**Bulk modulus across crystals of space group C2 that contain oxygen and choice of a crystal with the wanted value**

Calculations with SevenNet-l3i5 (SevenNet) were run on one candidate after the other to find which of 11 crystals of space group C2 that contain oxygen has a bulk modulus of 120 GPa, with a tolerance of 4 GPa. The formation energy of each candidate, known from earlier calculations, is listed in the following table.

| candidate | formation energy (eV/atom) |
|---|---|
| Y2TaNbO8 | -3.17 |
| SnSiO4 | -2.03 |
| ScIn3Si4O14 | -2.47 |
| YTiTa2O8 | -2.97 |
| Mg3ZnGe4O12 | -1.99 |
| LaLuNb2O8 | -3.09 |
| Sc4Se2SO3 | -2.40 |
| Zn2CuO3 | -1.04 |
| Li4AlGa2InO8 | -2.10 |
| Na2TaNbO6 | -2.50 |
| SiGeS2O2 | -1.28 |

For crystals of space group C2 that contain oxygen, earlier results indicate that the bulk modulus is mostly lower where the formation energy is higher. This relation was used to choose candidates. The first candidate is Li4AlGa2InO8, with a calculated bulk modulus of 77 GPa. Below target. Next is YTiTa2O8, chosen for its lower formation energy (-2.97 eV/atom), with the result 119 GPa. Because this result lies within the tolerance, this crystal is the one sought, identified after two runs.